Which pressure brings the mean nearest-neighbour distance of Al3Cu2Ir (Fmm2) to 2.404 Å within 0.001 Å? Runs with PBEsol in VASP 6.6.1 answer this. Calculations exist for 0, 1.5, 3 and 6 GPa and for no other settings.

We start at 0 GPa. The result is 2.417 Å. So far the result is too high. We know that pressure usually brings the atoms closer together. This points to 1.5 GPa, which gives 2.411 Å.

A linear estimate from the last two runs points to about 3.3 GPa. We run the nearest setting, 3 GPa, and get 2.404 Å. This is within the tolerance, so the search ends.

Here are all the runs, in the order they were carried out.

```
pressure (GPa)  mean nearest-neighbour distance (Å)
0                                             2.417
1.5                                           2.411
3                                             2.404
```